The goal is an electron affinity of 3.618 eV for SnSe (single layer), within 0.010 eV. We look for the biaxial strain in its plane that gives it. The runs use PBE in GPAW. There are runs at 0, +1.2, +2.4 and +4.8 %. Those are the only settings we can use.

The search begins at 0 %, which gives 3.411 eV. At the extreme setting used first, the computed value is too low. The remaining settings lie on a single side, and +2.4 % is taken next. It gives 3.523 eV.

Draw a straight line through the last two runs. It hits the target at about +4.4 %. The nearest setting we can use is +4.8 %, and it gives 3.623 eV. This meets the target 3.618 eV within the tolerance. No more runs are needed.

This table puts every run from the text in one place. It keeps the order in which they ran.

| strain (%) | electron affinity (eV) |
|---|---|
| 0 | 3.411 |
| 2.4 | 3.523 |
| 4.8 | 3.623 |